Task: find the shear strain between [001] and [110] at which the minimum direct gap of Si3N4 (I-43d) reaches 4.135 eV, within 0.010 eV. We answer this with PBE calculations in VASP 6.6.1. You can run the calculation at 0, +1.12, +2.25 and +3.38 %, but at no other setting.

The first run is at +3.38 %. It gives 3.952 eV. The result of the first run, at an end setting, is too low. This leaves settings on one side only. So +1.12 % is the next choice. It gives 4.137 eV. That meets the target of 4.135 eV. No more runs are needed.